# Adjusting biaxial strain in the (110) plane to reach a specified volume per atom in AgGaS2 (I-42d)

For AgGaS2 (I-42d), the biaxial strain in the (110) plane is varied until the volume per atom comes to 20.771 Å³, within 0.040 Å³. The calculations use PBEsol in VASP 6.6.1. Only the settings -1.6, -0.8, 0, +0.8 and +1.6 % are available for runs.

Run 1, at 0 %: 20.924 Å³.
The search moves to -0.8 %, because the value is too high and stretching a crystal usually gives it more volume. At -0.8 % the result is 20.745 Å³.
That meets the target of 20.771 Å³. Search complete.